The search concerns TaC (rock salt): which biaxial strain in the (001) plane gives a density of 15.22 g/cm³, within 0.03 g/cm³? It is carried out with PET-OMAD-S in UPET. No settings other than -2.4, -1.6, -0.8 and 0 % are available for runs.

First, 0 % is tried, giving 14.64 g/cm³. The value so far is too low. Since stretching a crystal usually lowers its density, -1.6 % was run next. It gave 15.02 g/cm³. A linear estimate from the last two runs puts the target near -2.44 %. The closest setting available is -2.4 %, which gives 15.22 g/cm³. This is close enough to the target. The search was completed in three runs.